We wish to determine the share of N replaced by C that brings the distance to the site's neighbours of InAlN2 (R3m) to 2.0563 Å, to within 0.0030 Å. The calculations are made in Quantum ESPRESSO with PBEsol. The available settings are limited to 0, 7.14, 12.5 and 25 %, and the answer must be sought among these.

To begin with, we try 25 %, and the result is 2.0800 Å. Since the first run sat at the edge of the available settings and its value was too high, the remaining settings all lie on one side. Of these, 12.5 % is tried next and gives 2.0572 Å. The value agrees with the target of 2.0563 Å within the tolerance, which concludes the search after two runs.